So, for CdCoO2 (P-4m2), we're looking for the strain along [110] under uniaxial stress where the uniaxial stress comes out at 0.164 GPa, within 0.030 GPa. Each run is a PBEsol calculation in VASP. The runs available to us cover -1, -0.5, +0.5 and +1 %, and nothing in between.

First we try −0.5 %, which gives −0.110 GPa. With the value too low, and given that more stretching needs more tensile stress, the next setting to try is +0.5 %. It gives 0.144 GPa. Here the result is inside the tolerance, and the search is done after two runs.